## Band gap across crystals that contain hafnium: search for a target value

Sought here is a crystal among 13 crystals that contain hafnium with a band gap of 0.55 eV, within 0.10 eV. Values come from HSE06 in VASP, one candidate at a time. Structures used here were relaxed beforehand with r2SCAN+rVV10.

Already known for every candidate is its mean atomic mass, given here.

| candidate | structure | mean atomic mass (u) |
|---|---|---|
| HfPt2SnSe8 | P2/m | 109.9 |
| Hf2TeS3 | P3m1 | 96.8 |
| HfMoTe2S2 | P-6m2 | 99.0 |
| HfS2 | CdI2 type | 80.9 |
| Hf2TiS6 | P-31m | 66.4 |
| HfPtSe4 | C2/m | 114.9 |
| ZrHfSe4 | P2/m | 97.6 |
| Hf2TaSe4S2 | P3m1 | 102.0 |
| Hf2TiSe4S2 | P-3m1 | 87.2 |
| HfSnO3 | R-3 | 69.0 |
| HfSn2Se3S3 | Cm | 83.2 |
| HfTi2GeO8 | Pmm2 | 39.6 |
| Hf2CS2 | I4/mmm | 86.6 |

Guiding the choice is a trend from earlier results for crystals that contain hafnium: those with a higher mean atomic mass mostly have a smaller band gap.

For HfPt2SnSe8, the first candidate, the band gap is 0.84 eV. Too high. Turning to a higher mean atomic mass, the next candidate is HfPtSe4 (114.9 u), which gives 0.55 eV. The search ends here, after two runs: this crystal meets the target, 0.55 eV.